The density of AlB7N8 (P-6m2) depends on the pressure. We seek the setting that gives 2.40 g/cm³, within 0.01 g/cm³, using calculations with PBE+D3 in CP2K. The search is restricted to the settings at which runs can be performed, namely 0, 1, 2 and 3 GPa.

At 0 GPa, the initial run gives 2.20 g/cm³.

Because pressure raises the density, a result that is too low tells us on which side of the current setting to look. The next run uses 1 GPa and yields 2.29 g/cm³.

A linear estimate from the last two results places the target near 2.2 GPa. We therefore run at 2 GPa, the nearest setting available, and obtain 2.35 g/cm³.

From a linear estimate based on the last two runs, the target should be reached at about 2.8 GPa. The run at 3 GPa, the nearest possible setting, gives 2.40 g/cm³.

The result is within the tolerance, so the target of 2.40 g/cm³ is met and no further runs are needed.